# Which of the crystals of four elements comes closest to the wanted effective hole mass

Candidates from a set of 13 crystals of four elements are calculated in turn, with RPBE in GPAW, until one has an effective hole mass within 0.07 mₑ of 0.79 mₑ. The geometries come from an earlier relaxation with PBEsol. For each candidate, the minimum direct gap is already available from previous calculations.

\begin{tabular}{lr}
\hline
candidate & minimum direct gap (eV) \\
\hline
ZrSi2GeO8 (I-4m2) & 1.61 \\
Mg2ZnCdO4 (P3m1) & 1.12 \\
Ba2ZrHfO6 (Fm-3m) & 3.44 \\
AlInAsN3 (P2\_1) & 1.48 \\
NbAlSi2O8 (I-4m2) & 3.60 \\
AlGaIn2O6 (P-6m2) & 2.29 \\
CaZr2PbO6 (Amm2) & 3.38 \\
MgPb2SeS2 (P-3m1) & 0.98 \\
AlGaInP3 (P3m1) & 1.28 \\
NbAgSO2 (Ima2) & 1.13 \\
LuNbSi2O8 (I-4m2) & 3.00 \\
LiIn3As2Se2 (P-4m2) & 0.54 \\
AlInBN3 (P2\_1) & 2.59 \\
\hline
\end{tabular}

Previous results for crystals of four elements relate the two properties. Those with a larger minimum direct gap mostly have a larger effective hole mass, and this directs the choice. The search starts with LuNbSi2O8, which gives 3.57 mₑ. Since the value is too high, the search moves to a smaller minimum direct gap. LiIn3As2Se2, with 0.54 eV, gives 0.17 mₑ. By a linear estimate from the last two results, the target corresponds to a minimum direct gap near 0.99 eV. MgPb2SeS2, with 0.98 eV, is the closest remaining candidate and gives 0.25 mₑ. This is too low, so a crystal with a larger minimum direct gap is next: ZrSi2GeO8, with 1.61 eV. It gives 2.05 mₑ. A straight line through the last two results puts the target at a minimum direct gap of about 1.17 eV. Of the remaining candidates, NbAgSO2 is nearest, with 1.13 eV. It gives 0.78 mₑ. This crystal is the one sought, and the search ends.